This search looked for the pressure that gave ZrHfO4 (Cmmm) a lattice parameter c of 3.198 Å, within 0.002 Å. The lattice parameter c was calculated with PBEsol, using VASP. Runs were possible only at the settings 0, 4, 8 and 12 GPa, so the calculations were limited to these values.

The first run, at 0 GPa, gave 3.220 Å.

At this point the value was too high. From physics, pressure usually shortens the lattice parameters. Following this, 8 GPa was run next and gave 3.199 Å.

This result was close enough to the target of 3.198 Å, and the search was stopped after two runs.